**Finding the share of S replaced by Se that sets the ionisation energy of As2S3 (single layer)**

We ask at which share of S replaced by Se the ionisation energy of As2S3 (single layer) reaches 5.48 eV, within 0.03 eV. PBE calculations in VASP answer this. Calculations are available only at 0, 33.3, 83.3 and 100 %.

We start at 33.3 %. This gives 5.71 eV. The result is too high. To find the direction, we run at 83.3 % and obtain 5.58 eV. This moves toward the target but falls short. At 100 %, further on, the result is 5.48 eV. This is within the tolerance of the target, so the search stops.